Locating the share of Zn replaced by Mg at which ZnSe (zinc blende) attains a required maximum zone-centre vibration frequency

This section describes a search for the share of Zn replaced by Mg at which the calculated maximum zone-centre vibration frequency of ZnSe (zinc blende) equals 308.6 cm⁻¹ within 2.0 cm⁻¹. All runs used PBEsol as implemented in VASP. Runs are available at 0, 25, 50, 75 and 100 % and at no other settings.

Starting at 25 %, we obtain 298.3 cm⁻¹. The value is too low. A further run at 50 % was needed to determine the direction of the trend, and gives 303.5 cm⁻¹. The last two values, joined by a straight line, point to about 75 %. Since 75 % is the closest available setting, it was used next and gives 305.0 cm⁻¹. The previous step fell short of the target while moving the right way. The next setting, 100 %, gives 314.8 cm⁻¹. Neither 75 % nor 100 %, which are neighbours among the available settings, gives a result within the tolerance, although the target of 308.6 cm⁻¹ lies between the two. The closer is 75 %, at 305.0 cm⁻¹. A straight-line estimate between the two results places the target at approximately 84 %.